This section searches 11 crystals of space group R3 for one with a volume per atom of 9.57 Å³ within 0.60 Å³. Each candidate's volume per atom is calculated in turn with PBE, using the unnamed plane-wave code.

Each candidate's mean atomic mass is known beforehand and is given in the table below.

```
candidate	mean atomic mass (u)
Ti3NiSi4	39
Co3NiGe4	66
Fe3CoGe4	65
Co3NiSi4	43
Si4Se3	50
AlGa3O6	33
Ga3FeO6	36
TiNi3Si4	42
In	115
WH3Cl4	41
Al5InAs6	58
```

Earlier results for crystals of space group R3 show that those with a higher mean atomic mass mostly have a larger volume per atom, and this guides the choice of candidates.

A first calculation, for In, returns 30.04 Å³.

Since the result is above the target, Co3NiSi4 is chosen next for its lower mean atomic mass of 43 u. Its result is 10.99 Å³.

Drawing a straight line through the two latest results gives a mean atomic mass of about 38 u. Ti3NiSi4, with 39 u, is the nearest of those remaining and gives 14.32 Å³.

Contrary to expectation, Ti3NiSi4 takes the value further from the target, which shows that the mean atomic mass does not determine everything. The search goes on. Since the result is above the target, AlGa3O6 is chosen next for its lower mean atomic mass of 33 u. Its result is 9.72 Å³.

This meets the target of 9.57 Å³ to within tolerance, and the search among the crystals ends.